The question is at which biaxial strain in the (001) plane the volume per atom of AlB5N6 (Cm) reaches 6.950 Å³, within 0.010 Å³. Calculations with GFN1-xTB in tblite 0.8.0 answer it. We can run calculations at the following settings only: 0, +0.8, +1.6 and +2.4 %.

The first setting tried is 0 %. The calculation gives 6.767 Å³. The current value is too low. From physics, stretching a crystal usually gives it more volume. The search therefore moves to +1.6 %. This run gives 6.948 Å³. That meets the target of 6.950 Å³. No further runs are needed.